Calculations with vdW-DF-cx in VASP determine the biaxial strain in the (001) plane at which the density of InNi2Sn (Heusler) comes to 9.436 g/cm³, within 0.010 g/cm³. Runs are available only at -2, -1, 0, +1 and +2 %.

A first calculation at -1 % yields 9.594 g/cm³.

So far the value was too high. The next setting, +1 %, lies on the side indicated by the fact that stretching a crystal usually lowers its density. Its result was 9.467 g/cm³.

The direction was correct, the step too short. A run at +2 % gives 9.403 g/cm³.

Between the adjacent settings +1 % and +2 %, the result passes the target of 9.436 g/cm³. Both values miss the tolerance. The best available is +1 %, giving 9.467 g/cm³. Interpolating linearly, the target would be reached at about +1.5 %.